Candidates from films with (010) faces with a required ionisation energy

Which of 14 films with (010) faces has an ionisation energy of 5.36 eV, within 0.10 eV? To find out, we calculate the ionisation energy of one candidate after another with r2SCAN in the unnamed code. The table below gives the band gap of the candidates, as obtained in earlier calculations.

| candidate | crystal structure | film | band gap (eV) |
|---|---|---|---|
| Sc2TeS2(010) | Immm | 12.6 Å | 1.39 |
| LaSi(010) | Pnma | 4.0 Å | 0.41 |
| LaInCu2O4(010) | C2/m | 3.6 Å | 2.04 |
| CaO2(010) | C2/c | 5.3 Å | 2.10 |
| PbSO3(010) | P2_1/m | 8.0 Å | 2.89 |
| MgZnO2(010) | Pmc2_1 | 5.6 Å | 2.50 |
| TlAgSe(010) | Pnma | 9.2 Å | 1.54 |
| KCSN(010) | Pbcm | 16.4 Å | 4.62 |
| SrAgBiSe3(010) | P2_1/m | 8.4 Å | 1.58 |
| AlGaO3(010) | Cc | 5.6 Å | 3.75 |
| Zn2SiO4(010) | Pbam | 4.7 Å | 2.17 |
| Mg2CdSe3(010) | Cc | 19.0 Å | 2.61 |
| AlGa3As2P2(010) | Cm | 3.9 Å | 2.12 |
| GaIn4Sb3As2(010) | Cm | 8.9 Å | 1.13 |

In earlier results for films with (010) faces, crystals with a larger band gap were mostly found to have a higher ionisation energy. This is taken into account when selecting the next candidate.

1. For LaInCu2O4(010), the first crystal calculated, the result is 4.95 eV.
2. The result lies below the target. We therefore move to a larger band gap and calculate MgZnO2(010) (2.50 eV), which yields 5.40 eV.

After two runs, MgZnO2(010) gives 5.40 eV and satisfies the target of 5.36 eV.